The task is to find, among 15 crystals that contain zirconium, a crystal whose refractive index is 2.015 to within 0.020. I run PBEsol calculations in VASP for one candidate after another.

I start from the band gap of each candidate, known from earlier calculations:

```
candidate   structure  band gap (eV)
CaZrSeO2       P4/mmm            1.8
ZrBN2Cl         I-4m2            2.6
ZrTiPb2O6        I4mm            2.1
Sr2ZrHfO6        I4/m            3.9
Zr2SiSnO8        Pmmm            1.6
Sr2ZrHfO6       Fm-3m            3.5
SrZrO3            R3m            3.5
SrZrO3           Pnma            3.7
Zr2HfTiO8        Amm2            2.8
ZrHfTiSiO8        I-4            3.1
NaLaZr2O6        Imm2            3.8
CaZrF6          Fm-3m            7.0
ZrHfSi2O8       I-4m2            4.8
ZrTiPb2O6        Pmm2            2.3
ZrTiO4         Pmc2_1            2.8
```

I choose the next candidate using a trend from earlier results: in crystals that contain zirconium, a larger band gap mostly comes with a lower refractive index. For ZrBN2Cl, the first crystal I calculate, the result is 2.568. Since the value is too high, I choose a crystal with a larger band gap, namely ZrHfSi2O8 at 4.8 eV. Its result is 2.019. This candidate is the one I wanted, found after two runs.